Which biaxial strain in the (0001) plane gives ScInCu2O4 (P-3m1) a density of 5.50 g/cm³, to within 0.01 g/cm³? Calculations with PBEsol in the unnamed code are used to find out. Consider only -1, 0, +1 and +2 %, since runs at any other setting are not possible here.

We begin at 0 % and obtain 5.57 g/cm³. The value so far is too high. Since stretching a crystal usually lowers its density, the next setting is +1 %. It gives 5.50 g/cm³. This meets the target of 5.50 g/cm³ within the tolerance. The search ends after two runs.